The aim is to find the pressure at which the Poisson's ratio of Ga2CdS4 (I-4) reaches 0.286, within 0.003. This is determined by calculations with PET-OMAD-S in UPET. Calculations can be carried out only at the following settings: 0, 1.5, 3 and 6 GPa.

The first run, at 0 GPa, gives 0.262. The value from the first run was too low, and that run already used an extreme setting. So the search can only go one way. 1.5 GPa comes next and gives 0.285. As this is within the tolerance of the target value, no further runs were made. The search required two runs.